Tuning the mean nearest-neighbour distance of RuSi (CsCl type) by biaxial strain in the (001) plane

RuSi (CsCl type): vary biaxial strain in the (001) plane until the mean nearest-neighbour distance is 2.535 Å (tolerance 0.002 Å). Calculated with AM05 using SIESTA. Runs are available only at -1.6, -0.8, 0, +0.8 and +1.6 %.

Run 1, at -0.8 %: 2.512 Å. The result is too low, and stretching a crystal usually moves its atoms apart. That points to 0 %, which was run next and gives 2.521 Å. From a linear fit to the last two runs, target near +1.24 %. Closest setting +1.6 % gives 2.541 Å. A line through the last two results gives about +1.12 %. Nearest setting is +0.8 %, result 2.531 Å. The two neighbouring settings +0.8 % and +1.6 % bracket the target of 2.535 Å, yet both results are outside the tolerance, so the search stops here. Nearest result: 2.531 Å, for +0.8 %. Linear estimate of where the target would be reached: +1.12 %.